Which of 10 crystals that contain cadmium has a transverse speed of sound of 1.811 km/s within 0.005 km/s? To answer this, candidates were calculated one after another using bond-order as implemented in LAMMPS 22 Jul 2025. Each candidate's volume per atom is already known from earlier calculations, and the values are tabulated as follows.

| candidate | structure | volume per atom (Å³) |
|---|---|---|
| CdTe | zinc blende | 34.09 |
| Cd2TeSe | P3m1 | 30.67 |
| ZnCd3Te4 | P-43m | 32.26 |
| Zn5CdTe6 | P31m | 28.41 |
| ZnCd2Te3 | Cm | 31.68 |
| Cd4Te3Se | P-43m | 32.32 |
| Cd2TeSe | P-4m2 | 30.63 |
| ZnCdTe2 | I-42d | 30.52 |
| ZnCdTe2 | P3m1 | 30.71 |
| ZnCdTe2 | P-4m2 | 30.61 |

Among crystals that contain cadmium, a larger volume per atom has in earlier results mostly gone with a lower transverse speed of sound. The selection of candidates was guided accordingly.

1. The first candidate is ZnCd2Te3, for which the transverse speed of sound comes out at 1.776 km/s.
2. As the result falls short of the target, we turned to ZnCdTe2 (P3m1), whose volume per atom is smaller (30.71 Å³). The calculated value is 1.809 km/s.

This is the crystal sought, identified after two runs.